**Which of the crystals of space group R3m has the wanted band gap**

Here the question is which of 8 crystals of space group R3m gives a band gap of 1.39 eV. A deviation of 0.20 eV is allowed. The band gap is calculated candidate by candidate, using HSE06 in PySCF 2.15.1. The structures came from an earlier relaxation. That relaxation used r2SCAN.

The mean atomic mass is already available for all candidates. The table gives it.

```
candidate  mean atomic mass (u)
KClO3                        25
CsClO3                       43
InAlSb2                      96
AlInSbAs                     85
InCdPS                       73
VCu3SeS3                     52
RbClO3                       34
KNbO3                        36
```

Among crystals of space group R3m, a higher mean atomic mass mostly goes with a smaller band gap. Earlier results show this. We use it to pick the next candidate.

First comes KClO3. Its result is 6.69 eV. The result is above the target. A crystal with a higher mean atomic mass is needed. AlInSbAs has a mean atomic mass of 85 u, and it gives 0.21 eV. Use a straight line through the two latest results. It suggests a mean atomic mass of about 74 u. The nearest candidate left is InCdPS, at 73 u. It gives 1.38 eV. The search ends here. This crystal is the one sought.